At what share of Zr replaced by W does the lattice parameter b of ZrO2 (P2_1/c) reach 4.74 Å, within 0.04 Å? Calculations with PBEsol in VASP answer this. Calculations can be run at 0, 25, 50, 75 and 100 % and at no other settings.

The first calculation is done at 0 %. It gives 5.22 Å.

The first run sat at the edge of the available settings. It came out too high. Settings on only one side are left to try. The run with 25 % gives 5.15 Å.

Not far enough yet. The next setting is 50 %, further in the same direction. It gives 5.02 Å.

Still short of the target, though the last step helped. The search goes on to 75 %. There the value is 4.75 Å.

That is within the allowed distance from 4.74 Å. The search is complete.